# Finding a crystal with a set surface energy among films with (010) faces

The search covers 11 films with (010) faces. Target: a surface energy of 1.022 J/m², within 0.040 J/m². Each candidate is calculated in turn, with PET-MAD-S 1.6+D3(BJ) in UPET. The mean nearest-neighbour distance of every candidate is known from earlier calculations. It is listed below.

<table>
<tr><th>candidate</th><th>crystal structure</th><th>film</th><th>mean nearest-neighbour distance (Å)</th></tr>
<tr><td>Cd4SeS3(010)</td><td>Cm</td><td>6.4 Å</td><td>2.493</td></tr>
<tr><td>Cd2HgTe2S(010)</td><td>Imm2</td><td>8.9 Å</td><td>2.646</td></tr>
<tr><td>Al2GaAs2P(010)</td><td>Imm2</td><td>12.0 Å</td><td>2.385</td></tr>
<tr><td>Sc2InN3(010)</td><td>Immm</td><td>4.5 Å</td><td>2.206</td></tr>
<tr><td>AlGa5P6(010)</td><td>Cm</td><td>17.3 Å</td><td>2.335</td></tr>
<tr><td>AlIn2As2P(010)</td><td>Cm</td><td>8.3 Å</td><td>2.441</td></tr>
<tr><td>LaAs2(010)</td><td>P2_1/c</td><td>10.2 Å</td><td>2.653</td></tr>
<tr><td>Al2In2As3P(010)</td><td>Cm</td><td>6.2 Å</td><td>2.443</td></tr>
<tr><td>YSc2InN4(010)</td><td>C2/m</td><td>6.6 Å</td><td>2.107</td></tr>
<tr><td>Al2Ga2InAs5(010)</td><td>Cm</td><td>8.2 Å</td><td>2.448</td></tr>
<tr><td>Cd5HgS6(010)</td><td>Cm</td><td>12.6 Å</td><td>2.486</td></tr>
</table>

For films with (010) faces, mean nearest-neighbour distance and surface energy tend to move in opposite directions. Earlier results show a larger mean nearest-neighbour distance mostly paired with a lower surface energy. This steers the choice.

The first candidate is Al2Ga2InAs5(010). Its surface energy comes out at 0.848 J/m². This undershoots. The search turns to Al2GaAs2P(010), whose mean nearest-neighbour distance is smaller at 2.385 Å. The result is 1.030 J/m². This is the crystal sought. The search ends after two runs.